At which pressure does the band gap of GaInCu2O4 (C2/m) come to 0.56 eV, within 0.01 eV? Calculations with PBEsol in the unnamed code are used to answer this. Calculations are available only at the following settings: 0, 2.5, 5 and 7.5 GPa.

At 7.5 GPa, the first run yields 0.68 eV. The search proceeds to 2.5 GPa and obtains 0.56 eV. This follows from the first run, made at the edge of the range, having returned too high a value, which left only one side to explore. This value is acceptable, being within the tolerance, and the search concludes with two runs in all.